For SnSeS (P3m1), the aim is a band gap of 0.89 eV within 0.03 eV, reached by varying the number of layers. The runs use LDA in CP2K. Calculations are available only at the settings 1, 2, 3 and 5 layers.

The search begins at 3 layers, where the result is 0.63 eV.

This value is too low, and a single run does not show which direction to take, so a second run is made at 1 layer. It gives 0.91 eV.

The target of 0.89 eV is thereby met within the tolerance, and the search ends after two runs.